Our aim is to find the biaxial strain in the (001) plane at which Li5CuSO2 (P4/mmm) has a band gap of 3.60 eV, within 0.01 eV. To this end we carry out a series of HSE06 calculations in VASP. The starting point for these calculations was a set of structures already relaxed with PBE. In answering this, we are restricted to the settings at which a run can be made, namely -1.2, 0, +1.2 and +2.4 %.

The first run, at 0 %, gives 3.72 eV. This is too high, and a single run does not tell us which way to move, so we make a second run at +2.4 %. It gives 3.60 eV. Since this is within the tolerance of the target, the search ends at this point.